## How the strain along [0001] under uniaxial stress sets the transverse strain of MgBe2N2 (P-3m1)

In this example, the question is at which strain along [0001] under uniaxial stress the transverse strain of MgBe2N2 (P-3m1) reaches −0.064 %, within 0.010 %. To answer it, we run calculations with PBEsol in GPAW. For this question, the allowed settings are -1, -0.5, +0.5 and +1 %. A run at any other setting is not possible.

As a first run, we take +1 %. This gives −0.131 %. So far the value is too low. Since a crystal that is stretched in one direction usually shrinks across it, the next setting should lie on the side this points to, so we try −0.5 %. It gives 0.069 %. Using a straight line through the two latest results, the estimate is about +0.50 %. The closest setting we can use is +0.5 %, and it yields −0.066 %. The run at +0.5 % gives −0.066 %, close enough to −0.064 %. We can stop here after three runs.